Which of these 12 crystals that contain vanadium has a minimum direct gap of 3.7 eV, to within 0.1 eV? To find out, we calculate the minimum direct gap for one candidate at a time, using r2SCAN in VASP. The crystal structures used here were relaxed beforehand with a different method, PBE. Before we start, it helps to look at the known mean atomic mass of each candidate, listed below.

```
candidate,mean atomic mass (u)
TaVO5 (Pmn2_1),44.6
VAlO4 (P6_3mc),23.7
Li3VTe4O12 (P1),38.7
V3In3N8 (Pm),43.5
TaNb2VO10 (Pm),41.3
NbVO5 (Pmn2_1),32.0
CaV2O6 (C2/m),26.4
VAlO4 (I-4m2),23.7
TaVSe5 (Pm),89.5
Ta2NbVO10 (Pm),47.6
Li2TaVO6 (R-3),34.2
Na3VH6O7 (R3),14.0
```

Among crystals that contain vanadium, a higher mean atomic mass mostly goes together with a smaller minimum direct gap, as earlier results show. This gives us a useful hint for choosing the next candidate.

We begin the search with Ta2NbVO10. The result is 2.0 eV.

Too low, so next comes Na3VH6O7 with a lower mean atomic mass of 14.0 u, giving 4.3 eV.

The result is above the target. Moving to a higher mean atomic mass leads to VAlO4 (P6_3mc), whose mean atomic mass is 23.7 u. The calculation gives 3.7 eV.

This falls within the tolerance, so the search is complete after three runs, and this crystal is our answer.